The question was at which share of Ba replaced by Sr the mean nearest-neighbour distance of BaPtSb (P-6m2) would be 2.894 Å, with a tolerance of 0.003 Å. It was answered by runs with PBEsol in the unnamed plane-wave code. At no setting other than 0, 33.3, 66.7 and 100 % was a run possible.

The first run, at 33.3 %, gave 2.906 Å. Because the value was too high and the direction of change was not yet known, 0 % was tried next, with a result of 2.935 Å. The result had moved away from the target. A run on the opposite side, at 66.7 %, gave 2.892 Å. This lay within the tolerance, and no further settings were tried. By interpolation between the runs, a result of exactly 2.894 Å would correspond to about 61.9 %.